Locating a crystal with a chosen surface energy among films with (11-20) faces

Using PET-MAD-S 1.6+D3(BJ) in UPET, we went through 11 films with (11-20) faces one candidate at a time, looking for one with a surface energy of 1.07 J/m², within 0.02 J/m². For reference, the table below lists the mean nearest-neighbour distance of each candidate, taken from earlier calculations.

| candidate | crystal structure | film | mean nearest-neighbour distance (Å) |
|---|---|---|---|
| AlGaInAs3(11-20) | P3m1 | 10.4 Å | 2.4646 |
| AlGaIn2P4(11-20) | P3m1 | 4.0 Å | 2.3667 |
| AlInAs2(11-20) | R3m | 6.3 Å | 2.4779 |
| Ca2NCl(11-20) | P-3m1 | 7.2 Å | 2.3670 |
| ZnCd2SeS2(11-20) | P3m1 | 8.3 Å | 2.4001 |
| SrPbF4(11-20) | R-3m | 6.3 Å | 2.4434 |
| GaIn2SbAs2(11-20) | P3m1 | 4.4 Å | 2.5393 |
| BeSe(11-20) | wurtzite | 11.0 Å | 2.1830 |
| YAlN2(11-20) | P3m1 | 8.6 Å | 1.9780 |
| In3SbAsP(11-20) | P3m1 | 8.9 Å | 2.6072 |
| CdSiN2(11-20) | R3m | 4.7 Å | 1.8020 |

In earlier results for films with (11-20) faces, candidates with a larger mean nearest-neighbour distance mostly had a lower surface energy, so we let the mean nearest-neighbour distance steer the search.

First in line is BeSe(11-20). Its surface energy is 0.66 J/m². Being below the target, this calls for a candidate with a smaller mean nearest-neighbour distance. CdSiN2(11-20), at 1.8020 Å, gives 1.06 J/m². This is close enough to 1.07 J/m² to satisfy the tolerance, and we take this crystal as the result.